The question is at which thickness of a film with (001) faces the electron affinity of CaO (rock salt) reaches 1.045 eV, within 0.008 eV. This is answered by calculations with HSE06@PBE in GPAW 26.7.0. Geometries were taken from a previous relaxation with PBE. The available settings are limited to 4.8, 9.7, 14.5 and 19.4 Å.

The initial run was done at 4.8 Å and yields 1.172 eV. The first run was made at an extreme of the available settings, and its result was too high. Only settings on one side therefore remain, so 14.5 Å was tried next. This gave 1.012 eV.

The results at 4.8 Å and 14.5 Å bracket the target. A run at 9.7 Å, between the two, yields 1.041 eV. The result is close enough to the target of 1.045 eV, and three runs were needed in total.